At what share of Si replaced by Ge is the maximum zone-centre vibration frequency of ZrHfCo4Si4 (Cmmm) equal to 322 cm⁻¹, within 6 cm⁻¹? We answer with MACE-MPA-0 runs in MACE. Runs are possible only at 25, 50, 75 and 100 %.

The first run, at 75 %, gives 400 cm⁻¹.

One run above the target fixes no direction, so a second is made at 100 %, giving 324 cm⁻¹.

The run at 100 % gives 324 cm⁻¹, close enough to 322 cm⁻¹. That ends the search after two runs.